**Finding the biaxial strain in the (010) plane at which LiC (Immm) reaches a chosen volume per atom**

In this exercise we ask at which biaxial strain in the (010) plane the volume per atom of LiC (Immm) reaches 12.166 Å³, within 0.030 Å³. We answer the question with PBE calculations in GPAW 26.7.0. The set of possible settings is fixed: runs can be made at 0, +1, +2 and +3 %, but not at any other value.

Our first run is at +3 %, and it comes out at 12.598 Å³. Our current result is too high, and we know that stretching a crystal usually gives it more volume. This tells us which side of the range to search, and the next run, with +2 %, gives 12.373 Å³. If we draw a straight line through the two most recent results, it meets the target near +1.1 %. We therefore run at +1 %, the closest setting we can use, and get 12.150 Å³. That is close enough to the target of 12.166 Å³, and the search stops after three runs.

The following table gathers the runs just described, keeping the order in which they were done.

| strain (%) | volume per atom (Å³) |
|---|---|
| 3 | 12.598 |
| 2 | 12.373 |
| 1 | 12.150 |